# Selecting among crystals of three elements by effective hole mass

Among 13 crystals of three elements, one is to be found whose effective hole mass equals 1.86 mₑ within a tolerance of 0.08 mₑ. The candidates are calculated one after another, with r2SCAN in the unnamed code.

The minimum direct gap of each candidate is known from earlier calculations and is listed in the table below.

```
candidate              minimum direct gap (eV)
K2Na3Cl5 (I4/mmm)                          5.6
Si3As3N (P6_3/m)                           1.5
In2HgS4 (P-42m)                            1.5
AlGa3P4 (P-43m)                            1.9
LaTaO4 (P2/c)                              4.7
TiCoSb (half-Heusler)                      1.9
Na2WO4 (spinel)                            5.7
B4P3N (R3m)                                1.1
LiNbO2 (P6_3/mmc)                          1.8
Lu2YN3 (Immm)                              0.9
Zr3HfS8 (I-42m)                            1.5
LuTaO4 (P-4m2)                             3.2
W3MoSe12 (P4)                              0.7
```

Among crystals of three elements, a larger minimum direct gap has mostly been found to go with a larger effective hole mass. The choice of candidates is guided accordingly.

TiCoSb is calculated first. The result is 0.71 mₑ. As the result is too low, LuTaO4 is taken next, its minimum direct gap of 3.2 eV being larger. The calculation gives 1.50 mₑ. Since the result falls short of the target, the next candidate should have a larger minimum direct gap. K2Na3Cl5 is chosen (5.6 eV), and 2.36 mₑ is obtained. A straight-line estimate gives a minimum direct gap of approximately 4.2 eV for the target. Of the candidates left, LaTaO4 lies nearest, at 4.7 eV, and a value of 1.88 mₑ is found. This crystal meets the target within the tolerance, and no further candidates are examined after four runs.